Here we want to know what pressure brings the mean nearest-neighbour distance of ScSb (rock salt) to 2.8180 Å, within a tolerance of 0.0020 Å. Each step is a calculation with LDA using GPAW 26.7.0. In this tutorial, the only settings we can run are 0, 1.5, 3 and 4.5 GPa.

The first calculation, at 0 GPa, gives 2.8673 Å. So far the value is too high. Since pressure usually brings the atoms closer together, the next setting should lie on the side this points to, so we try 1.5 GPa. It gives 2.8496 Å. A straight line through the last two runs reaches the target at about 4.2 GPa. The nearest available setting is 4.5 GPa, which gives 2.8178 Å. Since this lies within the tolerance, no further runs are needed.